Aim of this series: pick out, from 10 crystals that contain arsenic, a crystal with a minimum optical phonon frequency of 61 cm⁻¹ within 3 cm⁻¹, calculating one candidate at a time with PBEsol in VASP.

The table below records the volume per atom of the candidates, taken from earlier calculations.

| candidate | structure | volume per atom (Å³) |
|---|---|---|
| Al2GaAsN2 | I-4m2 | 14.126 |
| Al6As5P | Pm | 22.487 |
| Al3B2As3P2 | R3m | 18.128 |
| GaIn3As2P2 | Pmm2 | 25.352 |
| CdSiAs2 | I-42d | 23.783 |
| Ga3In2As5 | Cm | 24.802 |
| In3As2P | I-4m2 | 27.278 |
| BaLiAs | P6_3/mmc | 26.347 |
| ZnAlAsSe | R3m | 22.647 |
| NaTi2AsC | P4mm | 19.035 |

For crystals that contain arsenic, earlier results showed volume per atom and minimum optical phonon frequency moving in opposite directions: where the volume per atom was larger, the minimum optical phonon frequency was mostly lower. The candidates were chosen accordingly. A first calculation on Al6As5P gave a minimum optical phonon frequency of 65 cm⁻¹. Since the value was too high, the next candidate needed a larger volume per atom. ZnAlAsSe, at 22.647 Å³, was run and gave 62 cm⁻¹. ZnAlAsSe met the target with 62 cm⁻¹, after two runs.